### Matching a required maximum zone-centre phonon frequency without LO shift within crystals of space group P4_2/nmc

To find a maximum zone-centre phonon frequency without LO shift of 459 cm⁻¹ within 20 cm⁻¹ among 8 crystals of space group P4_2/nmc, the candidates are calculated one by one with PET-MAD-S 1.6+D3(BJ) in UPET. The mean nearest-neighbour distance of the candidates, as obtained in earlier calculations, is summarised in the following table.

| candidate | mean nearest-neighbour distance (Å) |
|---|---|
| SiS2 | 2.1475 |
| SnS2 | 2.4129 |
| ZrO2 | 2.0697 |
| HgBr2 | 2.6503 |
| HfO2 | 2.0559 |
| PbS2 | 2.5370 |
| SnO2 | 2.0192 |
| GeS2 | 2.2346 |

Within crystals of space group P4_2/nmc, earlier results link a larger mean nearest-neighbour distance to a smaller value of maximum zone-centre phonon frequency without LO shift in most cases. The candidates are chosen accordingly. Starting with SnO2, the maximum zone-centre phonon frequency without LO shift is found to be 747 cm⁻¹. The result lies above the target. The search therefore moves to SnS2, whose mean nearest-neighbour distance is larger at 2.4129 Å, and obtains 382 cm⁻¹. Because the result is too low, GeS2 is calculated next. Its mean nearest-neighbour distance of 2.2346 Å is smaller, and it yields 455 cm⁻¹. With this result the search for a crystal matching 459 cm⁻¹ is complete.